Among 17 crystals that contain nitrogen, we look for one with a band gap of 1.96 eV, within 0.30 eV. The band gap is calculated with G0W0@PBE in VASP 6.6.1 for one candidate after another. We did not relax the structures with the same method: that step had already been done with r2SCAN.

The following table gives the mean atomic mass of all candidates, known before the search begins.

```
candidate    structure  mean atomic mass (u)
Ca2AuN         Heusler                  72.8
B2PN             P-4m2                  16.7
Y2ScIn3N6           C2                  54.3
Ga3AlN4           P3m1                  36.5
BN         zinc blende                  12.4
ZnGa2SnN4           Pm                  47.4
NaCNO              R3m                  16.3
ScIn3N4           P3m1                  55.7
SnCN2             R-3m                  39.7
HfN        zinc blende                  96.2
YSc2InN4         I-4m2                  43.7
AgNO3              R3m                  34.0
NaN3              R-3m                  16.3
HfN          NiAs type                  96.2
AlBN2            P-4m2                  16.5
InBN2             P3m1                  38.4
GaBN2              R3m                  27.1
```

For crystals that contain nitrogen, earlier results suggest that mean atomic mass and band gap mostly move in opposite directions. A candidate with a higher mean atomic mass is therefore likely to have a smaller band gap, and we choose accordingly.

Starting with HfN (NiAs type), we obtain 0.00 eV. This is too low, so we turn to a crystal with a lower mean atomic mass: ScIn3N4, whose mean atomic mass is 55.7 u. It gives 1.00 eV. By a straight-line estimate, we want a mean atomic mass of about 16.8 u. The remaining candidate closest to this is B2PN, at 16.7 u, and it gives 2.14 eV. This crystal meets the requirement, which completes the search.